Using UPET 0.3.1 with PET-MAD-S 1.6, I determine at which strain along [001] under uniaxial stress the transverse strain of ZnIn2O4 (spinel) is -0.389 %, to within 0.090 %. The set of settings I can compute is fixed to -2.4, -1.2, +1.2 and +2.4 %, and no other setting can be checked.

I start at -2.4 %. The result is 0.888 %.

The result so far is too high. Since a crystal that is stretched in one direction usually shrinks across it, I move to +1.2 %, which gives -0.431 %.

With this the target is met, and I close the search after two runs.